Which of 13 crystals that contain phosphorus has a bulk modulus of 55 GPa, within 4 GPa? We calculated the bulk modulus with PET-OMAD-S in UPET, one candidate at a time. The table below lists the volume per atom of each candidate from earlier calculations.

```
candidate    structure  volume per atom (Å³)
In3BAs2P2          R3m                  23.1
In4B2As5P           P1                  22.0
Al5BP6              Cm                  18.8
TaNb3BiAsP2         Pm                  17.7
SrPd2P2         I4/mmm                  17.2
Cd4Ge4As3P5         Cm                  23.8
Ta3As2P           Cmcm                  16.6
CaRh2P2         I4/mmm                  15.3
Be2Pb2AsP3         R3m                  21.2
SrCd2P2          P-3m1                  23.1
BaMg2P2          P-3m1                  24.6
Al4GaAs2P3         R3m                  21.4
Ta5P6         P6_3/mcm                  16.1
```

For crystals that contain phosphorus, earlier results show that the bulk modulus is mostly lower where the volume per atom is larger. The search made use of this.

The first candidate is Ta3As2P. Its bulk modulus is 178 GPa. To lower the result, we chose BaMg2P2, whose volume per atom is larger (24.6 Å³). This gives 54 GPa. This is the crystal that was sought.